## A target transverse speed of sound: choosing among crystals that contain titanium

The task: among 10 crystals that contain titanium, find one with a transverse speed of sound of 2.058 km/s, within 0.100 km/s. Each candidate takes a PBEsol calculation in VASP, run one after another. Here is the volume per atom of each candidate, as found in earlier calculations.

| candidate | volume per atom (Å³) |
|---|---|
| TiAl2 (Cmcm) | 15.83 |
| HfTiSe4 (P2_1/m) | 21.05 |
| Ti2AlCu (P4/mmm) | 14.75 |
| TiNb2Si2 (P4/mbm) | 15.25 |
| Sc3TiN4 (Pm-3m) | 10.63 |
| TiAu (P4/nmm) | 16.40 |
| TiInCu2 (Heusler) | 14.65 |
| Ti2NbAl5 (P4/mmm) | 15.74 |
| TiSi3C4 (Amm2) | 10.98 |
| TiAg4S4 (I-42m) | 20.93 |

We can use a trend from earlier results: in crystals that contain titanium, a larger volume per atom usually comes with a lower transverse speed of sound.

Candidate one is Ti2NbAl5, and its transverse speed of sound is 4.391 km/s. That is too high, so the next crystal should have a larger volume per atom: HfTiSe4, with 21.05 Å³. It gives 2.104 km/s. This is the crystal we were looking for.